Here the question is at what biaxial strain in the (001) plane the in-plane stress of ZrHfO4 (Pc) comes to −4.03 GPa within 0.40 GPa, and it is answered by PBEsol calculations run in VASP. At -1, -0.5, +0.5 and +1 %, and at no other setting, runs could be performed.

At −0.5 %, the initial value is −2.09 GPa.

Given that more stretching needs more tensile stress, and that the value so far is too high, the next setting is −1 %. It gives −4.17 GPa.

The result meets the target of −4.03 GPa within the tolerance, which ends the search.

By interpolation, the setting that gives exactly −4.03 GPa is close to −0.966 %.